## Screening crystals that contain tellurium for one particular volume per atom

Which of 11 crystals that contain tellurium has a volume per atom of 14.827 Å³, within 0.700 Å³? The volume per atom is calculated with PBE in VASP, one candidate at a time.

The mean atomic mass of each candidate is known in advance, as the table shows:

```
candidate          mean atomic mass (u)
TeO2 (rutile)                      53.2
GaTlTeSe (P4/mbm)                 120.2
Bi2Sb2Te3Se3 (Cm)                 128.1
LaAgTe2 (R-3m)                    125.5
Ge2Bi2Te3S2 (Cm)                  112.2
Cu6TeC (P-6m2)                     65.1
Co2Te3 (R-3)                      100.1
BaNiSnTe4 (I-4)                   117.9
Cd3Te2S (P-3m1)                   104.1
SnPbTeS (P4/mmm)                  121.4
Zn5BeTeS5 (P3m1)                   52.0
```

For crystals that contain tellurium, the mean atomic mass and the volume per atom tend to rise together. Earlier results show that a higher mean atomic mass mostly means a larger volume per atom. The search follows that hint. The search opens with BaNiSnTe4. Its volume per atom is 32.195 Å³. That is too high, so the next candidate should have a lower mean atomic mass. The choice is TeO2, whose mean atomic mass is 53.2 u. It gives 14.806 Å³. That makes this crystal the answer. It took two runs to find it.